Which of 12 crystals that contain aluminium has a band gap of 6.3 eV, within 0.1 eV? The band gap is calculated with PW91 in GPAW 26.7.0, one candidate at a time. Before these calculations, the structures had been relaxed with r2SCAN. The table lists the known mean atomic mass of every candidate.

```
candidate            mean atomic mass (u)
AlPO4 (I-4)                            20
AlAs (rock salt)                       51
AlGa3In2As6 (Cm)                       76
AlAg (R-3m)                            67
Al2GaSb2As (Imm2)                      74
AlSb (zinc blende)                     74
Al2Ga3BN6 (P3m1)                       30
Sc3Al2BN6 (P3m1)                       24
AlGa3In2Sb2As4 (Cm)                    84
AlInB2P4 (Amm2)                        36
Y3Al2BN6 (P3m1)                        35
Al2Cl3F3 (Fmmm)                        27
```

Among crystals that contain aluminium, a higher mean atomic mass has mostly gone with a smaller band gap in earlier results, and the search uses this as a guide.

The calculation for AlGa3In2As6 comes first and yields 0.2 eV.

Since the value lies below the target, AlPO4 is chosen next for its lower mean atomic mass of 20 u. It yields 6.3 eV.

Its result meets the target of 6.3 eV within the tolerance, and the search among the crystals ends.